Target refractive index at 589 nm for Cu2HgSnSe4 (I-42m) and the biaxial strain in the (001) plane that gets there

Aim: find the biaxial strain in the (001) plane at which Cu2HgSnSe4 (I-42m) has a refractive index at 589 nm of 2.608, within 0.010. The runs use r2SCAN in VASP. The set-up allows -1.2, 0, +1.2 and +2.4 % only, so any answer has to come from one of these.

Starting at −1.2 %, the result is 2.845.
As the opening run used the end-most setting and the result was too high, the search can only go one way from here. 0 % gave 2.814.
The last step went the right way but not far enough, so the next run is at +1.2 %, further on. It gives 2.722.
A straight line through the last two runs reaches the target at about +2.7 %. The nearest setting available is +2.4 %, which gives 2.611.
Inside the tolerance, so no further runs are needed. Four runs in all.